**Selecting among crystals that contain tin by minimum direct gap**

Calculations with LDA in PySCF are used to find, among 13 crystals that contain tin, one whose minimum direct gap is 0.387 eV within 0.050 eV. Candidates are taken one at a time. The structures used had previously been relaxed with rev-vdW-DF2. The table below gives the known mean atomic mass of each candidate.

| candidate | mean atomic mass (u) |
|---|---|
| GeSnSe2 (Pmc2_1) | 87.3 |
| Ge3SnSe4 (Pm) | 81.6 |
| PbSnS2 (P4mm) | 97.5 |
| SnPbO2 (P4mm) | 89.5 |
| Sn2SbS2Br3 (Cmc2_1) | 82.9 |
| Sn4TeSeS2 (Pm) | 93.2 |
| GeSnBi2Te5 (R3m) | 138.6 |
| GeSnTeSe (Pmc2_1) | 99.5 |
| Sn4SeS3 (Pm) | 81.2 |
| Ge7SnTe3Se5 (Pm) | 87.8 |
| SnPbCl4 (C2/m) | 78.0 |
| MgSnS2 (P4mm) | 51.8 |
| PbSnS2 (Pmc2_1) | 97.5 |

The choice is guided by earlier results for crystals that contain tin: within that group, those with a higher mean atomic mass mostly show a smaller minimum direct gap.

1. Beginning with PbSnS2 (P4mm), the result is 0.642 eV.
2. Since the result exceeds the target, GeSnTeSe is chosen next for its higher mean atomic mass of 99.5 u. Its value is 0.560 eV.
3. Too high, so the search moves to a higher mean atomic mass. GeSnBi2Te5, at 138.6 u, yields 0.401 eV.

Being within the tolerance, this crystal satisfies the search, and no further candidates are examined.